Which of 10 crystals that contain oxygen has an effective hole mass of 2.37 mₑ, within a tolerance of 0.08 mₑ? To answer this, the effective hole mass of individual candidates is calculated in turn with PBE+D3(BJ) in CP2K. Previous calculations have established the band gap of each candidate. The table below presents these values.

```
candidate,structure,band gap (eV)
Ca6SeSO4,P-3m1,1.190
SnSiO4,P2,2.098
CdH2O2,P-3m1,1.632
CsO,Immm,1.695
AuBiH4O4,P2/m,2.117
Al2O3,R-3,5.827
K4ZnCd3O6,P1,0.813
CsRbO2,Imm2,1.712
ZnSn5O6,Pmm2,0.441
MgZn2CdO4,Cm,0.720
```

For crystals that contain oxygen, previous results suggest that the band gap and the effective hole mass tend to rise together: those with a larger band gap mostly have a larger effective hole mass. This serves as a guide in the present search.

The first candidate is SnSiO4, with an effective hole mass of 6.47 mₑ. The result is above the target, which points to a crystal with a smaller band gap. For ZnSn5O6, with a band gap of 0.441 eV, the value obtained is 1.07 mₑ. A straight line through the last two results places the target at a band gap of about 0.840 eV. Of the remaining candidates, K4ZnCd3O6 comes nearest, with 0.813 eV, and it gives 0.69 mₑ. The result for K4ZnCd3O6 moved away from the target, contrary to the rule of thumb, which shows that the band gap is not the only factor. Since the result falls short of the target, the next candidate is chosen with a larger band gap. This is CsRbO2, with a band gap of 1.712 eV, and its calculation yields 2.33 mₑ. As this value is within the tolerance of the target, the search is concluded, and this crystal is the one sought.